For SiGe5P6 (single layer), a band gap of 1.46 eV is targeted, with a tolerance of 0.03 eV. The biaxial strain in its plane is varied, and each setting is calculated with PBE in CP2K. The geometries used here come from an earlier relaxation with PBEsol. The available runs cover the settings 0, +1.2, +2.4 and +4.8 %. No other setting can be run.

At +1.2 %, the result is 1.61 eV. The value exceeds the target. A second setting, 0 %, is tried to see how the result responds. It gives 1.71 eV.

Following a straight line through the two latest results, the target should lie near +3.0 %. The run is made at +2.4 % and yields 1.46 eV. The target was 1.46 eV, and this result lies within the tolerance. The search therefore ends.